Which of 10 crystals that contain boron reaches a minimum direct gap of 2.02 eV, within 0.20 eV? To answer this, the minimum direct gap is computed with TASK in VASP 6.6.1 for one candidate at a time. These calculations start from structures relaxed in a preceding step with HSE06. The following table lists the known mean atomic mass of each candidate.

| candidate | structure | mean atomic mass (u) |
|---|---|---|
| BP | zinc blende | 21 |
| BN | zinc blende | 12 |
| Ga2BAs2P | Imm2 | 55 |
| CuBSe2 | I-42d | 58 |
| AlBN2 | R3m | 16 |
| GaBN2 | R3m | 27 |
| Al3B3SbP2N3 | P31m | 28 |
| InBN2 | R3m | 38 |
| ScBN2 | R3m | 21 |
| Mg3BN3 | P4/mmm | 18 |

The choice is guided by earlier results for crystals that contain boron, where the minimum direct gap is mostly smaller when the mean atomic mass is higher.

Starting the search, BN is calculated first and gives 10.41 eV.

Since the result lies above the target, a crystal with a higher mean atomic mass is taken next: CuBSe2, at 58 u, which gives 2.11 eV.

This crystal satisfies the target within the tolerance, which ends the search after two runs.